## Biaxial strain in the (100) plane required for a given maximum zone-centre phonon frequency without LO shift of Nb2CN (Pmm2)

This section determines the biaxial strain in the (100) plane for which the maximum zone-centre phonon frequency without LO shift of Nb2CN (Pmm2) is 566.4 cm⁻¹ within 3.0 cm⁻¹. All runs use PBE in the unnamed code. Runs are available at -2, -1, 0, +1 and +2 % and at no intermediate or further settings.

Starting at 0 %, the calculated value is 599.9 cm⁻¹. This is too high. Since one run does not show which direction to go, a second run is made at -1 %. It gives 616.5 cm⁻¹. A straight line through the last two runs reaches the target at about +2.0 %. The nearest available setting is +2 %, which gives 565.4 cm⁻¹. The result is within the tolerance, which ends the search. In total, three runs were needed.